Let's find, for Al3As2P (Imm2), the strain along [010] under uniaxial stress at which the volume per atom is 21.788 Å³, allowing 0.020 Å³ either way. The calculations are done with PBEsol in the unnamed plane-wave code. The runs available to us cover -2, -1, 0, +1 and +2 %, and nothing in between.

Starting with +2 %, the result is 22.211 Å³.

With the value too high, and given that stretching a crystal usually gives it more volume, the next setting to try is +1 %. It gives 22.112 Å³.

A linear estimate from the last two runs points to about -2.3 %. Taking the nearest available setting, -2 %, we get 21.790 Å³.

That is within the tolerance, so we stop.